**Solution: a crystal among crystals of space group I-42m with a set elastic constant C11**

The task is to find, among 11 crystals of space group I-42m, one whose elastic constant C11 is 47 GPa to within 5 GPa. Each candidate is calculated separately with SevenNet-0 in SevenNet 0.13.0. The formation energy of the candidates, from earlier calculations, is as follows.

```json
[
  {"candidate": "TiZnCu2Se4", "formation energy (eV/atom)": -0.59},
  {"candidate": "CaAg2SiO4", "formation energy (eV/atom)": -1.81},
  {"candidate": "Zr3HfS8", "formation energy (eV/atom)": -1.39},
  {"candidate": "ZrHf2TiS8", "formation energy (eV/atom)": -1.32},
  {"candidate": "Zn2InAgSe4", "formation energy (eV/atom)": -0.56},
  {"candidate": "ZnAg2GeS4", "formation energy (eV/atom)": -0.37},
  {"candidate": "Li2CdSnS4", "formation energy (eV/atom)": -0.87},
  {"candidate": "ZnAg2PbS4", "formation energy (eV/atom)": -0.26},
  {"candidate": "Ag2HgGeSe4", "formation energy (eV/atom)": -0.22},
  {"candidate": "Zn2GaAgS4", "formation energy (eV/atom)": -0.65},
  {"candidate": "HfZnCu2S4", "formation energy (eV/atom)": -0.77}
]
```

For crystals of space group I-42m, earlier results show that formation energy and elastic constant C11 mostly move in opposite directions: a higher formation energy usually means a lower elastic constant C11. The choice follows from this.

For the first candidate, TiZnCu2Se4, the calculation gives 67 GPa.

The result is above the target. We therefore turn to a crystal with a higher formation energy, namely ZnAg2GeS4 (-0.37 eV/atom), and obtain 64 GPa.

The value exceeds the target, which points to a crystal with a higher formation energy. Ag2HgGeSe4 has -0.22 eV/atom, and its calculation gives 51 GPa.

This meets the target: Ag2HgGeSe4 gives 51 GPa, close enough to 47 GPa.